Among 11 crystals of space group R3m, we look for one whose effective electron mass equals 2.74 mₑ, within 0.10 mₑ, calculating one candidate after another with r2SCAN in VASP 6.6.1.

From earlier calculations, the band gap of every candidate is already known:

```
candidate,band gap (eV)
AlIn4P5,1.4
KNO3,3.5
AlIn4Sb5,0.3
ZnHg2PbTe4,0.5
Be4CdS5,2.3
AlIn4As5,0.4
Al2Ga3As5,1.3
ZrHf2TiO8,2.4
KTaS3,0.8
AlInAs2,1.1
Tl3BiSe3,1.2
```

The choice follows a trend in earlier results for crystals of space group R3m: where the band gap is larger, the effective electron mass is mostly larger as well.

The first candidate is AlIn4As5, with an effective electron mass of 0.03 mₑ.

Since the value is too low, the next choice is KNO3, with a larger band gap of 3.5 eV. The calculation returns 2.73 mₑ.

This meets the target of 2.74 mₑ, and the search stops after two runs.